Here the question is at which pressure the band gap of AlBPN (P3m1) comes to 1.955 eV (within 0.009 eV). Calculations with HSE06 in PySCF provide the answer. Structural relaxation was carried out separately, with PBEsol, ahead of these calculations. Runs are available at 0, 2, 4 and 8 GPa and at no other settings.

Our first calculation was done at 0 GPa. It yields 2.130 eV. Because the first run was already at a limit of the range and came out too high, the remaining choices all fall on one side. 4 GPa was next in line and produced 2.038 eV. The linear estimate based on the last two runs is about 7.6 GPa. Running at 8 GPa, the nearest setting on offer, gives 1.950 eV. This is close enough to 1.955 eV to satisfy the tolerance, and the search stops at this point.